Which of 10 crystals of two elements had a degree of spin polarisation near the Fermi level of 101 %, within 2 %? To find out, we calculated the degree of spin polarisation near the Fermi level of one candidate at a time, using PW91 in FLEUR. Before these calculations, the crystal structures had been relaxed with LDA.

The table below lists the mean atomic mass of each candidate, which was already known before the search.

| candidate | structure | mean atomic mass (u) |
|---|---|---|
| FePt | P4/mmm | 125.5 |
| NiPt2 | fluorite | 149.6 |
| CoRh | R-3m | 80.9 |
| CoRh | CsCl type | 80.9 |
| Fe2Pd3 | R-3m | 86.2 |
| VO2 | fluorite | 27.6 |
| Co2W | CdI2 type | 100.6 |
| MnGa | P4/mmm | 62.3 |
| FeNi4 | Immm | 58.1 |
| CoRh | Cmmm | 80.9 |

Our choice was guided by earlier results for crystals of two elements. In those, a higher mean atomic mass had mostly come with a lower degree of spin polarisation near the Fermi level.

We began with Fe2Pd3 and obtained a degree of spin polarisation near the Fermi level of 48 %.

The last value was too low, so we looked for a lower mean atomic mass. With 27.6 u, VO2 fit, and it gave 100 %.

Since this matched the target of 101 % closely enough, we had found the crystal we wanted.